This section looks for one among 9 crystals of space group P6_3/mmc with a formation energy of -0.3273 eV/atom, within 0.0300 eV/atom. Candidates are calculated one at a time with SevenNet-0 in SevenNet 0.13.0. The table below lists the mean atomic mass of each candidate. These values are already known.

```
candidate,mean atomic mass (u)
Hf2S,129.7
Ni2Si,48.5
ScInS3,51.2
Ti2GaCo3,57.0
Zn3Pt2,117.3
Y2In,97.5
AuPbO2,109.0
InNiAu,123.5
SiO2,20.0
```

For crystals of space group P6_3/mmc, a higher mean atomic mass mostly goes with a higher formation energy. The search uses this as a guide.

The search starts with ScInS3. It gives -1.1110 eV/atom.

This is too low. So the next candidate should have a higher mean atomic mass. It is AuPbO2, with a mean atomic mass of 109.0 u. It gives -0.6304 eV/atom.

The value is too low. So the search moves to a higher mean atomic mass. The next candidate is InNiAu (123.5 u), which gives -0.0840 eV/atom.

By a linear estimate, the target needs a mean atomic mass of about 117.0 u. Among the remaining crystals, Zn3Pt2 is closest (117.3 u). It gives -0.3340 eV/atom.

Zn3Pt2 gives -0.3340 eV/atom, which meets the target.